Runs with PBE in GPAW are used to determine the biaxial strain in its plane at which GeS (single layer) has a band gap of 1.779 eV, within 0.020 eV. The settings open to calculation are limited to -2, -1, 0, +1 and +2 %.

A first run at 0 % yields 1.710 eV. The result falls short of the target, and a second point is needed to see which way to go. At +1 % the value is 1.819 eV. No available setting reaches 1.779 eV within the tolerance. The adjacent settings 0 % and +1 % give results on either side of it. Setting +1 % is the closer, with 1.819 eV, and a linear estimate between the two gives about +0.6 %.